We want the biaxial strain in the (001) plane at which Ni6SiGe (P4/mmm) has a volume per atom of 10.90 Å³, to within 0.02 Å³. To find it we run PBE in Quantum ESPRESSO at several settings. The setup allows runs at -3, -2, -1 and 0 % and at nothing in between.

Our first setting is -1 %. It gives 11.00 Å³. Our last value was too high, and since stretching a crystal usually gives it more volume, we know where to look next. The run at -2 % gives 10.89 Å³. That meets the target of 10.90 Å³ within the tolerance, so no further runs are needed.